Sought here is the biaxial strain in the (0001) plane at which SiGe2Sn (R3m) attains a volume per atom of 26.53 Å³, within 0.10 Å³, as calculated with AM05 in SIESTA. Only the following settings are available for the runs: -3, -1.5, 0, +1.5 and +3 %.

Starting at 0 %, the calculation yields 25.31 Å³. So far the value is too low. Since stretching a crystal usually gives it more volume, the next setting lies on the side that corrects this, and +1.5 % gives 25.92 Å³. The last two runs, joined by a straight line, point to about +3.0 %. Taking the nearest setting, +3 %, gives 26.54 Å³. This lies within the tolerance, and the search ends here.